In this part I wanted to find out at which biaxial strain in the (0001) plane the minimum direct gap of NaLiTa2O4 (P-3m1) reaches 2.0 eV, within 0.1 eV. To answer this I ran calculations with HSE06@PBE in GPAW 26.7.0. Before these calculations, I had relaxed the crystal structures with PBE. My calculations are limited to the settings -0.8, 0, +0.8 and +1.6 %.

The first calculation was at 0 %, and the result was 2.5 eV.

With the value too high and only one point so far, I needed a second run to see the trend. At +0.8 % I got 2.3 eV.

From a linear estimate based on the last two runs, the target should be at about +2.00 %. I ran the closest available setting, +1.6 %, and got 2.0 eV.

Since this lies within the tolerance, I took it as the final result and stopped.